**Density of BaPI (Cc) as a function of biaxial strain in the (010) plane**

This search uses PET-OMat-S in UPET 0.3.1 to find out at which biaxial strain in the (010) plane the density of BaPI (Cc) comes to 4.375 g/cm³, within 0.005 g/cm³. The available settings are limited to 0, +0.8, +1.6 and +2.4 %.

We start at 0 %, which gives 4.391 g/cm³.

The current value is too high. It is known that stretching a crystal usually lowers its density, so +0.8 % is the sensible next setting. It gives 4.364 g/cm³. The target of 4.375 g/cm³ lies between what 0 % and +0.8 % give, and those two are neighbours, so no setting remains to try. Neither result is within tolerance. The best available is +0.8 % with 4.364 g/cm³, and linear interpolation suggests about +0.47 %.